Among 11 crystals of three elements, a crystal is sought whose minimum direct gap lies within 0.100 eV of 4.216 eV. The minimum direct gap is obtained candidate by candidate from revPBE calculations in GPAW. The structures used here were relaxed beforehand with PBE.

The search can draw on the mean atomic mass, which is known for each candidate and listed below.

| candidate | mean atomic mass (u) |
|---|---|
| K2BrCl (P4/mmm) | 48.4 |
| MgBe3O4 (I-42m) | 14.4 |
| K2SnBr6 (P4/mnc) | 75.1 |
| MgHfO3 (C2/m) | 50.2 |
| ZrTiO4 (Cmmm) | 33.8 |
| La3YO6 (R-3) | 60.2 |
| Si5GeN8 (Pm) | 23.2 |
| ZnSiO3 (Ibam) | 28.3 |
| Ga3InO6 (R3) | 42.0 |
| InAlSb2 (R3m) | 96.3 |
| MgZn2O3 (P6_3mc) | 33.8 |

Within crystals of three elements, earlier results suggest that the minimum direct gap is mostly smaller where the mean atomic mass is higher. The candidates are chosen with this in mind.

The first candidate is Ga3InO6, whose minimum direct gap comes out as 2.064 eV.

The last result is too low, so a crystal with a lower mean atomic mass was taken next: MgBe3O4, with a mean atomic mass of 14.4 u. It gave 5.669 eV.

From a linear estimate through the last two points, a mean atomic mass of about 25.5 u is expected to meet the target. Si5GeN8, with 23.2 u, lies closest, and it gave 4.156 eV.

This crystal meets the requirement, and the search is accordingly closed.